## Selecting crystals that contain gallium by band gap

This entry seeks, among 10 crystals that contain gallium, one with a band gap of 2.3 eV, within 0.1 eV. The band gap is calculated for one candidate at a time with HSEsol in the unnamed code. All structures were first relaxed with PBE+D3(BJ). Below, the candidates appear with their mean atomic mass, which is known in advance.

| candidate | mean atomic mass (u) |
|---|---|
| GaCuCl4 (P2/m) | 45.8 |
| Ga8Te2Se3S3 (P3m1) | 71.6 |
| Ga2SeS (P-6m2) | 62.6 |
| Ga3InS4 (P3m1) | 56.5 |
| Ga3In3TeSe5 (Cm) | 89.7 |
| Ga2Cu2Se3S (P3m1) | 66.9 |
| Ga3Tl3TeSe5 (Cm) | 112.1 |
| ZnGa2S4 (R-3m) | 47.6 |
| Ga3InSe4 (P3m1) | 80.0 |
| Ga2Ag2Se3S (P3m1) | 78.0 |

For crystals that contain gallium, earlier results show that the band gap is mostly smaller where the mean atomic mass is higher. This rule guides which candidate comes next. Starting with Ga2SeS gives 1.9 eV. With the result too low, Ga3InS4 is chosen for its lower mean atomic mass of 56.5 u. It returns 2.0 eV. The value is below the target. A candidate with a lower mean atomic mass, ZnGa2S4 at 47.6 u, gives 2.0 eV. Since the result falls short of the target, GaCuCl4 follows, its mean atomic mass being lower at 45.8 u. The result is 2.3 eV. The search ends here, since this crystal meets the target of 2.3 eV.